We seek a crystal with a maximum zone-centre phonon frequency without LO shift of 134 cm⁻¹, within 20 cm⁻¹, among 10 crystals that contain tin. Each candidate is calculated in turn with SevenNet-l3i5, using SevenNet. For each candidate the mean atomic mass is known in advance, as listed below.

| candidate | structure | mean atomic mass (u) |
|---|---|---|
| Si2Sn3C | I-4m2 | 71 |
| Hf2Sn2SeS7 | Cm | 75 |
| Ge3Sn3P8 | R3 | 59 |
| SnPb2TeSe2 | P-3m1 | 136 |
| Ni2AgSn | Heusler | 86 |
| CoCu5Sn6 | R-3 | 91 |
| SnTeO4 | Cmmm | 52 |
| TaInSn2O6 | P4/mmm | 63 |
| ZnSnO3 | C2/m | 46 |
| Ni2AuSn | P-6m2 | 108 |

For crystals that contain tin, the maximum zone-centre phonon frequency without LO shift has mostly decreased as the mean atomic mass increased in earlier results. The choice of the next candidate follows this pattern. First, Ni2AgSn is examined. Its maximum zone-centre phonon frequency without LO shift is 185 cm⁻¹. The target lies below this value. The next crystal should have a higher mean atomic mass, and CoCu5Sn6, at 91 u, is chosen. Its result is 218 cm⁻¹. With CoCu5Sn6, the value moved away from the target instead of toward it. The mean atomic mass does not account for everything. The search is continued. Since the result is too high, a candidate with a higher mean atomic mass is chosen. Ni2AuSn has a mean atomic mass of 108 u and gives 266 cm⁻¹. For Ni2AuSn, the value moved the wrong way. The mean atomic mass alone does not determine the result. Further candidates are examined. Since the result is too high, a candidate with a higher mean atomic mass is chosen. SnPb2TeSe2 has a mean atomic mass of 136 u and gives 148 cm⁻¹. This crystal is therefore the one sought, and the search ends.